Target density of Mg2SiGeO6 (R3): search over biaxial strain in the (0001) plane

For Mg2SiGeO6 (R3), the biaxial strain in the (0001) plane is varied until the density is 4.500 g/cm³ within 0.005 g/cm³. All runs use LDA in VASP. No settings other than 0, +0.5, +1 and +1.5 % are available for runs.

A first run at +1.5 % yields 4.404 g/cm³. So far the result is too low, and because stretching a crystal usually lowers its density, the search moves to +0.5 %: 4.468 g/cm³. A straight line through the last two runs reaches the target at about 0.00 %. The nearest available setting, 0 %, gives 4.501 g/cm³. That is close enough to the target, so the search stops here.